# Finding the pressure that gives CsLaMoO5 (P4/nmm) the minimum direct gap we want

I searched for the pressure at which the minimum direct gap of CsLaMoO5 (P4/nmm) is 4.998 eV, give or take 0.005 eV, using HSE06@PBE in GPAW 26.7.0. These calculations start from structures that had already been relaxed with PBEsol. For the setting itself, the options are limited to 0, 3, 6 and 9 GPa.

The run at 6 GPa came first, with 5.075 eV.
Too high, but with only one run I couldn't tell which way to move. A second run at 0 GPa gave 4.995 eV.
This lands close enough to the target of 4.998 eV, and the search ended after two runs.